### Finding the thickness of a film with (11-20) faces at which ZrTiN2 (P-6m2) reaches a given mean nearest-neighbour distance

The task is to find the thickness of a film with (11-20) faces at which ZrTiN2 (P-6m2) has a mean nearest-neighbour distance of 2.060 Å, within 0.004 Å. For this, calculations are made with PET-MAD-S 1.6 in UPET. Runs are restricted to a fixed set of settings, namely 4.6, 6.1, 7.6 and 9.1 Å.

A value of 2.013 Å is found in the first run, which is made at 4.6 Å.
The first run was made at an end of the range, and the value obtained was too low. Only the settings on one side therefore remain, so 7.6 Å is tried next. It gives 2.089 Å.
The results at 4.6 Å and 7.6 Å lie on either side of the target. The next run is therefore made at 6.1 Å, which lies between them, and 2.059 Å is obtained.
The result is close enough to the target, 2.060 Å, and no further runs are needed. In total, three runs were made.